**Search over pressure for the target lattice parameter c of Ti6GaBSb (P-6)**

The goal is the pressure that brings the lattice parameter c of Ti6GaBSb (P-6) to 3.31 Å, with a tolerance of 0.01 Å. The runs use r2SCAN in VASP 6.6.1. The search is limited to the settings 0, 4, 8, 12 and 16 GPa.

At 0 GPa, the first calculation yields 3.40 Å. The current result is too high, and pressure usually shortens the lattice parameters. The next run therefore uses 8 GPa and yields 3.33 Å. A straight line through the two latest results meets the target near 10.3 GPa, so the next run uses 12 GPa and returns 3.31 Å. This lies within the tolerance of the target, so the search ends here.